A worked example: setting the density of TaC (rock salt) through the strain along [001] under uniaxial stress

This section shows how the strain along [001] under uniaxial stress needed for a density of 13.906 g/cm³ in TaC (rock salt) can be found by calculation. We accept a deviation of 0.020 g/cm³ and use PBE in VASP. Only the settings 0, +1.2, +2.4 and +3.6 % are available for the calculations.

Our starting point is 0 %, which gives 14.264 g/cm³.

Our result is too high, and we use what is known to decide the next step. As stretching a crystal usually lowers its density, the appropriate setting is +2.4 %. With it we obtain 14.039 g/cm³.

Assuming a straight line through the two most recent points, we expect the target at about +3.8 %. The run at +3.6 %, the nearest available setting, gives 13.914 g/cm³.

With this result the target is met within the tolerance. In total the search required three runs.